## Finding the strain along [110] under uniaxial stress that gives InP (zinc blende) a set volume per atom

Task: find the strain along [110] under uniaxial stress at which the volume per atom of InP (zinc blende) reaches 26.796 Å³ within 0.010 Å³, using GFN1-xTB calculations in tblite. The calculations can be run at -0.75, 0, +0.75 and +1.5 % and at no other setting.

The first run, at 0 %, gives 26.662 Å³. Value too low. Since stretching a crystal usually gives it more volume, next: +1.5 %, giving 26.799 Å³. This matches 26.796 Å³ within the tolerance. The search ends after two runs.